**Tuning the strain normal to the plane of VSeS (P-6m2) by biaxial strain in the (0001) plane**

The task is to find the biaxial strain in the (0001) plane that brings the strain normal to the plane of VSeS (P-6m2) to -0.588 % within 0.090 %. To this end, calculations were performed with PBE+D3(BJ) in GPAW. Only the settings -2, -1, +1 and +2 % are open to calculation in the present work.

The initial run was made at +2 % and produced -0.866 %. The value obtained so far is too low. Since a crystal that is stretched in a plane usually gets thinner across it, the next run was made at -1 %, which gives 0.505 %. A straight line through the last two runs reaches the target at about +1.4 %. The nearest available setting is +1 %, which gave -0.438 %. The search ends without a setting that satisfies the tolerance. The target of -0.588 % falls between the results for the adjacent settings +1 % and +2 %, and both remain outside the tolerance. Of these, +1 % comes closest, giving -0.438 %. A straight line between the two results would reach the target at about +1.4 %.